This entry follows a search among 8 crystals that contain magnesium for a band gap of 3.6 eV, to within 0.1 eV. Each candidate was calculated in turn with r2SCAN in VASP 6.6.1.

For each candidate the mean atomic mass is already known. It is listed here.

```
candidate   structure  mean atomic mass (u)
MgHg2Te2S        P3m1                118.79
Mg3Al2S6           R3                 29.02
CaMgSi2O6        C2/c                 21.65
KLaMgTeO6       F-43m                 42.59
MgCu2GeTe4        I-4                 91.80
Mg2C3            C2/m                 16.93
Mg6ZnO7        I4/mmm                 23.09
Mg2CdO3        I4/mmm                 34.84
```

Among crystals that contain magnesium, a higher mean atomic mass has mostly gone with a smaller band gap in earlier results, and the search uses this. First in line is MgCu2GeTe4. Its band gap is 0.2 eV. Since the value is too low, the next candidate should have a lower mean atomic mass. That is Mg3Al2S6, at 29.02 u, and it yields 3.7 eV. This crystal is the one we were looking for, so the search stops here.